We determine, with PET-OMat-S in UPET 0.3.1, the strain along [100] under uniaxial stress at which TlPd5As (P4/mmm) attains a mean nearest-neighbour distance of 2.623 Å to within 0.001 Å. Calculations are available only at -2, -1, 0, +1 and +2 %.

The run at 0 % returns 2.619 Å.
Because stretching a crystal usually moves its atoms apart, a value that is too low points to +1 %. It gives 2.621 Å.
The linear estimate is about +2.0 %. Its nearest available setting, +2 %, returns 2.624 Å.
This satisfies the tolerance, and the search is complete after three runs.

All runs described above are listed below in the order performed.

| strain (%) | mean nearest-neighbour distance (Å) |
|---|---|
| 0 | 2.619 |
| 1 | 2.621 |
| 2 | 2.624 |